At what biaxial strain in the (110) plane does the strain normal to the plane of AlSb (zinc blende) reach 1.09 %, to within 0.10 %? We answer this with calculations using PBEsol in VASP. Only the settings -1.5, -0.75, +0.75 and +1.5 % are open to calculation, and no values in between can be tried.

We begin at +1.5 % and obtain -0.93 %.

So far the value is too low. Physics gives a clear hint here: a crystal that is stretched in a plane usually gets thinner across it. Following that hint, we move to +0.75 % and obtain -0.48 %.

By a straight-line estimate from the two latest runs, we need about -1.87 %. The closest setting is -1.5 %, which gives 1.06 %.

That is close enough to the target of 1.09 %, so we stop.